The question is which strain along [001] under uniaxial stress brings the volume per atom of LaAlO3 (cubic perovskite) to 10.853 Å³, within 0.008 Å³. Calculations with WC in Quantum ESPRESSO answer it. The available settings are 0, +1, +2 and +3 %. No others can be run.

Starting at 0 % yields 10.807 Å³. So far the result is too low. Since stretching a crystal usually gives it more volume, the next setting is +1 %. It gave 10.857 Å³. This is within the tolerance. The search ends. An interpolation between the runs places an exact 10.853 Å³ at about +0.92 %.